At which share of B replaced by C does the lattice parameter b of TaZnB4 (Pmmm) come to 3.45 Å, within 0.01 Å? I tried to answer this with r2SCAN calculations in the unnamed code. I could only run the calculations at 0, 3.12, 6.25 and 12.5 %, so the answer has to come from those settings.

The first calculation, at 3.12 %, comes out at 3.37 Å.
That is too low, and one run does not tell me which way to go, so I tried 12.5 % next. It gives 3.45 Å.
This is within the tolerance, so the search is over.